For ZnCdO2 (P3m1), where does the surface energy hit 0.820 J/m², to within 0.004 J/m², as we vary the thickness of a film with (11-20) faces? We find out with r2SCAN in VASP. What we have to work with is a fixed set of settings, namely 5.1, 6.8, 8.4 and 10.1 Å.

Our opening run at 10.1 Å yields 0.800 J/m². An extreme setting was tried first, and its value is too low. The search therefore moves to the remaining side, starting with 6.8 Å, which yields 0.834 J/m².

With the target bracketed by 6.8 Å and 10.1 Å, 8.4 Å is the natural next setting. It gives 0.823 J/m². That result is within the tolerance, and the search ends.